At what pressure does the lattice parameter c of SrAl2Si2 (P-3m1) come to 7.296 Å within 0.009 Å? I determined this with TPSS calculations in VASP. The available runs cover 0, 1, 2 and 3 GPa and nothing in between.

The run at 0 GPa comes out at 7.422 Å.

At this point the value was too high, and it is known that pressure usually shortens the lattice parameters. Following that, I tried 1 GPa, which gave 7.371 Å.

That moved toward the target without reaching it. Next is 2 GPa, further on, which gives 7.322 Å.

Drawing a straight line through the last two results puts the target at about 2.5 GPa. At 3 GPa, the nearest setting I can use, the result is 7.277 Å.

Neither 2 GPa nor 3 GPa gives a result within the tolerance, although these neighbouring settings bracket the target of 7.296 Å. 3 GPa is the closer of the two, with 7.277 Å. If the value changes linearly between them, the target lies at about 2.6 GPa.